### The search for a given effective hole mass among crystals that contain gallium

Calculations with PBEsol in the unnamed plane-wave code are used to find, among 13 crystals that contain gallium, a crystal with an effective hole mass of 0.18 mₑ, within 0.04 mₑ. The candidates are treated one at a time. Values of the band gap, obtained in earlier calculations, are available for all candidates and are given below.

```
candidate     structure  band gap (eV)
Ga2In5P7            R3m          0.577
AlGa5As3P3           Pm          1.129
YAl2Ga2N5           R3m          0.665
AlGaInN3         P6_3mc          0.914
Y2ScGaN4             Cm          0.688
NbGaO4            I-4m2          1.828
CaGaInTe4           I-4          0.655
Al2GaIn3N6           Cm          0.645
Al3GaIn2P6         P3m1          1.106
ScGaIn2N4          R-3m          1.168
Y2Sc2GaIn2N7       Imm2          1.205
Sc4AlGaN6          C2/m          0.627
AlGaIn2O6         P-6m2          1.805
```

The choice of candidates draws on earlier results for crystals that contain gallium, which indicate that a larger band gap mostly goes together with a larger effective hole mass.

As the first candidate, Y2Sc2GaIn2N7 is calculated, yielding an effective hole mass of 0.48 mₑ. To lower the result, a candidate with a smaller band gap is selected, namely AlGaInN3 (0.914 eV). It yields 0.60 mₑ. The value obtained for AlGaInN3 moved in the wrong direction, indicating that the band gap is not all that governs the result. To lower the result, a candidate with a smaller band gap is selected, namely Ga2In5P7 (0.577 eV). It yields 0.15 mₑ. The result matches the target of 0.18 mₑ within the tolerance, so this crystal is identified as the one sought.